## Screening point defects in crystals that contain nitrogen for a target substitution energy

One candidate at a time, r2SCAN runs in the unnamed code look for a crystal among 15 point defects in crystals that contain nitrogen with a substitution energy of -2.49 eV, within 0.30 eV. The table lists the change in volume per atom of each candidate, as known from earlier calculations.

```
candidate	crystal structure	defect	change in volume (%)
AcN	wurtzite	Ge-doped, cell of 48 atoms	1.847
Ca2NCl	R-3m	O-doped, cell of 28 atoms	-1.392
CuPN2	I-42d	Cl-doped, cell of 32 atoms	5.889
Ta3CN2	Cm	O-doped, cell of 36 atoms	0.094
ZrZnN2	P3m1	P-doped, cell of 36 atoms	2.683
Y3AlN4	R-3m	C-doped, cell of 32 atoms	0.848
Y3In2N5	R-3m	Pb-doped, cell of 30 atoms	1.869
ZnSiN2	Pna2_1	Sn-doped, cell of 32 atoms	3.571
GaN	zinc blende	Mn-doped, cell of 32 atoms	0.384
Ta2Nb3N5	P-6m2	Ti-doped, cell of 40 atoms	-0.498
Zn2GaNO2	Cmc2_1	Pb-doped, cell of 36 atoms	3.238
CdSiN2	Pna2_1	P-doped, cell of 32 atoms	4.274
ZrHfTi2N4	C2/m	Bi-doped, cell of 32 atoms	4.649
Ti6C5N	C2/m	As-doped, cell of 36 atoms	3.779
Sc3GeN2	P6_3/mmc	As-doped, cell of 36 atoms	3.954
```

The choice is guided by earlier results for point defects in crystals that contain nitrogen: a larger change in volume per atom has mostly come with a higher substitution energy. Starting with Cl-doped CuPN2, the calculated substitution energy is 4.89 eV. The result is too high. Next comes O-doped Ta3CN2, whose change in volume per atom is smaller (0.094 %). It gives -1.75 eV. From the last two results, a straight line points to a change in volume per atom near -0.552 %. Ti-doped Ta2Nb3N5 is nearest among those left, with -0.498 %, and gives -0.46 eV. Against the rule of thumb, Ti-doped Ta2Nb3N5 lands further from the target. The change in volume per atom alone does not decide the result, and the search continues. To come down, the next choice is O-doped Ca2NCl, whose change in volume per atom of -1.392 % is smaller. It gives -2.39 eV. With -2.39 eV, O-doped Ca2NCl meets the target of -2.49 eV after four runs.